**Ga3InSe3S (P3m1): choosing the biaxial strain in the (0001) plane to reach a target band gap**

The question here is at which biaxial strain in the (0001) plane the band gap of Ga3InSe3S (P3m1) reaches 0.31 eV, within 0.04 eV. We answer it with LDA calculations in CP2K. The crystal structures had been relaxed with PBE+D3(BJ) before these calculations. Only the settings -2.4, -1.2, 0 and +1.2 % can be computed, and the search is restricted to these values.

The first run, at 0 %, gives 0.54 eV. Too high so far. We need a second point to see the trend, and a run at -2.4 % gives 1.05 eV. A straight line through the last two runs reaches the target at about +1.1 %. The nearest available setting is +1.2 %, which gives 0.30 eV. This meets the target of 0.31 eV within the tolerance, so no further runs are needed.